Goal: a transverse speed of sound of 2.5 km/s, within 0.1 km/s, among 17 crystals of space group R3m. One candidate per run, calculated with PET-OMat-S in UPET. The mean nearest-neighbour distance of every candidate is known from earlier calculations and is listed below.

```
candidate     mean nearest-neighbour distance (Å)
Li2V3MnO8                                   1.974
NiAgAsCl                                    2.449
Si8GeC                                      2.229
Hf6TaC4N3                                   2.267
Ni2PdRu2Si10                                2.389
CdNiSe2                                     2.425
Ti4AlCN4                                    2.113
Sc4Al2InN7                                  2.193
In4CdP4S                                    2.556
AlGa3Sb3P                                   2.539
In3B2As5                                    2.351
TaNbMoC2                                    2.161
Ga7Sb3P4                                    2.457
Al3Ga4N7                                    1.927
Zr3HfCN3                                    2.283
AlCdSbS                                     2.481
MnZnSeS                                     2.612
```

In earlier results on crystals of space group R3m, mean nearest-neighbour distances and transverse speeds of sound mostly move in opposite directions, a larger mean nearest-neighbour distance going with a lower transverse speed of sound. The search relies on this.

The search starts with Sc4Al2InN7, whose transverse speed of sound comes out as 5.0 km/s.

Too high. A candidate with a larger mean nearest-neighbour distance is next, MnZnSeS (2.612 Å), which gives 2.1 km/s.

The linear estimate from the last two results is a mean nearest-neighbour distance of about 2.554 Å. The closest candidate left is In4CdP4S, at 2.556 Å, which gives 2.5 km/s.

The crystal therefore meets the target 2.5 km/s, which completes the search.